Finding a target band gap among crystals that contain aluminium

Which of these 15 crystals that contain aluminium has a band gap of 0.57 eV, within 0.10 eV? Each candidate is calculated in turn, with PBE in the unnamed plane-wave code.

Each candidate has a known mean nearest-neighbour distance from earlier work. The values are these:

```
candidate    structure  mean nearest-neighbour distance (Å)
AlGa2In3N6          Cm                               2.0005
AlInAs2          F-43m                               2.5378
YScAlN3           P3m1                               2.2294
LaY3Al4O12       Im-3m                               2.0216
AlIr              P3m1                               2.5611
AlGaSbN           Pmm2                               2.1539
AlGa6N7           C2/m                               2.0988
Al2NiAg           P2/m                               2.6528
Al2In6AsN7          Cm                               2.1017
Sr6AlGaN6          P-6                               2.1749
AlB2Sb3P6         P31m                               2.2209
Al2GaInN4        P-4m2                               1.9564
Al3Cu4PtRu4         Cm                               2.4288
Sr4NbAlO8         C2/m                               2.1211
Al2GaAs3        Cmc2_1                               2.4782
```

Among crystals that contain aluminium, earlier results link the two properties. When the mean nearest-neighbour distance is larger, the band gap is mostly smaller. The choice follows this.

The search begins with Al3Cu4PtRu4, whose band gap is 0.00 eV. Too low. Next comes a crystal with a smaller mean nearest-neighbour distance, YScAlN3 (2.2294 Å). Result: 0.38 eV. Linear estimate from the last two results: a mean nearest-neighbour distance of about 2.1297 Å. The nearest remaining candidate is Sr4NbAlO8 (2.1211 Å). Result: 2.45 eV. A straight line through the last two results puts the target at a mean nearest-neighbour distance of about 2.2195 Å. Of the candidates left, AlB2Sb3P6 comes nearest, at 2.2209 Å. It gives 0.00 eV. The last two results define a straight line. It meets the target near a mean nearest-neighbour distance of 2.1977 Å. Closest left: Sr6AlGaN6, at 2.1749 Å, giving 0.55 eV. This crystal matches the target 0.57 eV. The search stops after five runs.